Finding the biaxial strain in the (100) plane that gives CuAg2Sn (Pmn2_1) a chosen strain normal to the plane

My aim was to find the biaxial strain in the (100) plane for which the strain normal to the plane of CuAg2Sn (Pmn2_1) comes to 1.91 % with an accuracy of 0.20 %. I did this with PBEsol in VASP. My calculations are limited to the settings -1.6, -0.8, +0.8 and +1.6 %.

At -0.8 %, where I began, the value came out as 0.92 %. The value so far was too low. Since a crystal that is stretched in a plane usually gets thinner across it, I moved to -1.6 %, which gave 1.82 %. Because this result is within the tolerance of the target, I did not need any further runs.